**Selecting among crystals of space group Cmmm that contain ruthenium by shear modulus**

Among 12 crystals of space group Cmmm that contain ruthenium, one with a shear modulus of 107.99 GPa is wanted, to within 3.00 GPa. The shear modulus is obtained for each candidate in turn with PET-OMat-S, using UPET 0.3.1.

Values of the mean nearest-neighbour distance for all candidates, obtained in earlier calculations, are collected in the table below.

\begin{tabular}{lr}
\hline
candidate & mean nearest-neighbour distance (Å) \\
\hline
TiRu4Mo3 & 2.6030 \\
CoRu & 2.5454 \\
Al3PtRu2 & 2.5852 \\
NiPtRu2 & 2.6427 \\
MnNi2Pt3Ru2 & 2.6468 \\
Ni3Ag2Ru5 & 2.5693 \\
Co3RuSi8 & 2.3390 \\
YRhRu2Si2 & 2.5414 \\
TaNb2Ru9 & 2.7552 \\
Al3Ni2Ru & 2.5056 \\
TiNi2RuSi8 & 2.3796 \\
CoNi2RuSi8 & 2.3462 \\
\hline
\end{tabular}

Previous work on crystals of space group Cmmm that contain ruthenium shows that a larger mean nearest-neighbour distance usually goes with a higher shear modulus. Within crystals of space group Cmmm that contain ruthenium, this serves as a guide when choosing which candidate to calculate.

The first calculation, for YRhRu2Si2, yields 91.76 GPa.

That falls short, so the next candidate is TiRu4Mo3, with a larger mean nearest-neighbour distance of 2.6030 Å. The calculation gives 111.76 GPa.

A linear estimate from the last two results places the target at a mean nearest-neighbour distance of about 2.5914 Å. The nearest remaining candidate is Al3PtRu2, at 2.5852 Å, which yields 106.00 GPa.

This is the crystal sought, as its value is close enough to 107.99 GPa.